Finding a target density of states near the Fermi level among films that contain zirconium

The goal is a density of states near the Fermi level of 0.96 states/eV per atom, within 0.03 states/eV per atom. The candidates are 11 films that contain zirconium. We calculate them one after the other with PBEsol, using GPAW 26.7.0.

For each candidate, the mean nearest-neighbour distance is known from earlier work. Here are the values.

| candidate | crystal structure | film | mean nearest-neighbour distance (Å) |
|---|---|---|---|
| ZrRu(110) | CsCl type | 13.7 Å | 2.74 |
| ZrTa2C3(001) | I4/mmm | 13.5 Å | 2.19 |
| ZrTiSi3Ge(100) | C2 | 8.7 Å | 2.53 |
| Zr2Hf2CuAu(100) | C2/m | 22.5 Å | 2.83 |
| ZrSi(010) | Cmcm | 14.8 Å | 2.63 |
| ZrTiSi4(110) | F222 | 4.2 Å | 2.46 |
| ZrAg(100) | P4/nmm | 5.2 Å | 2.86 |
| ZrHfCo4Si4(010) | C2/m | 5.5 Å | 2.32 |
| ZrVC2(001) | – | 9 Å, V at the surface | 2.06 |
| ZrNb3C2(100) | – | 11 Å, Zr at the surface | 2.16 |
| Zr3Hf(0001) | P6_3/mmc | 10.2 Å | 3.01 |

Earlier results for films that contain zirconium show a pattern. Those with a larger mean nearest-neighbour distance mostly have a higher density of states near the Fermi level. This guides our choice.

The first candidate is ZrTiSi3Ge(100). The calculation gives 0.49 states/eV per atom.

The value is below the target. So the next crystal should have a larger mean nearest-neighbour distance. Zr3Hf(0001) has 3.01 Å, and it gives 1.46 states/eV per atom.

The linear estimate for the mean nearest-neighbour distance is about 2.76 Å. No crystal left matches it exactly. ZrRu(110) comes closest with 2.74 Å and gives 0.62 states/eV per atom.

A straight line through the last two results puts the target at a mean nearest-neighbour distance of about 2.85 Å. Of the crystals left, ZrAg(100) comes nearest, with 2.86 Å. It gives 0.94 states/eV per atom.

The search ends here, after four runs. This is the crystal we looked for.